Picking one of the tantalum-doped crystals that contain oxygen by its maximum gap near the Fermi level

The goal is a maximum gap near the Fermi level of 2.0 eV, within 0.1 eV. The candidates are 10 tantalum-doped crystals that contain oxygen. We calculate them one after the other with r2SCAN+rVV10, using the unnamed code. The table below shows the distance to the site's neighbours for each candidate. These values come from earlier calculations.

```
candidate  crystal structure                      defect  mean distance to neighbours (Å)
CaMo2PbO8                I-4  Ta-doped, cell of 24 atoms                            1.868
InGaZnO4                 R3m  Ta-doped, cell of 28 atoms                            2.031
Bi2SeO2               I4/mmm  Ta-doped, cell of 25 atoms                            1.940
SrTiO3                I4/mcm  Ta-doped, cell of 40 atoms                            2.633
ZnSnO3                   R-3  Ta-doped, cell of 40 atoms                            2.007
NbVO5                     Cm  Ta-doped, cell of 28 atoms                            1.990
TiSi2O6                 C222  Ta-doped, cell of 36 atoms                            1.901
Sr3V2O8                 R-3m  Ta-doped, cell of 26 atoms                            1.834
BiFeO3                   R3c  Ta-doped, cell of 40 atoms                            2.027
YVO4                  I4_1/a  Ta-doped, cell of 24 atoms                            1.861
```

Earlier results for tantalum-doped crystals that contain oxygen show a pattern. Those with a larger distance to the site's neighbours mostly have a smaller maximum gap near the Fermi level. This guides our choice.

1. The first candidate is Ta-doped YVO4. The calculation gives 3.2 eV.
2. The value is above the target. So the next crystal should have a larger distance to the site's neighbours. Ta-doped InGaZnO4 has 2.031 Å, and it gives 1.7 eV.
3. A straight line through the last two results reaches the target at a distance to the site's neighbours of about 1.997 Å. The nearest remaining candidate is Ta-doped NbVO5, with 1.990 Å. We get 2.0 eV.

So this crystal is the one we wanted. We stop.